### Adjustment of strain along [11-20] under uniaxial stress to reach a specified band gap for GaS (P6_3/mmc)

The strain along [11-20] under uniaxial stress at which the band gap of GaS (P6_3/mmc) reaches 2.43 eV, within 0.02 eV, is determined from DD-PBE0 calculations performed with VASP. The geometries used here were obtained from an earlier relaxation with r2SCAN+D3(BJ). The accessible settings were limited to 0, +1, +2 and +3 %, and no intermediate values were considered.

The first run, at 0 %, gives 2.62 eV. The value from the first run at an extreme setting was found to be too high, which left settings on one side only. +2 % was taken next and gave 2.42 eV. The result falls within the tolerance, and the search was terminated at this point.